For SiO2 (I-42d), the c-axis lattice thermal conductivity at 300 K depends on the pressure. This search finds the pressure that gives a c-axis lattice thermal conductivity at 300 K of 33 W/(m K), within 1 W/(m K). The calculations are done with PET-OMat-S in UPET. Only the settings 0, 2, 4 and 8 GPa are available for runs.

At 4 GPa, the first run gives 24 W/(m K).
Since the value is too low, the setting has to change. Which way to change it is unknown after one run. The run at 2 GPa gives 18 W/(m K).
The last two results define a straight line. This line meets the target at about 7.0 GPa. The next run uses the nearest setting, 8 GPa, and gives 34 W/(m K).
This meets the tolerance. The workflow ends the search.

All runs from this workflow are collected in the following table. They appear in the order of execution.

```
pressure (GPa)  c-axis lattice thermal conductivity at 300 K (W/(m K))
4                                                                   24
2                                                                   18
8                                                                   34
```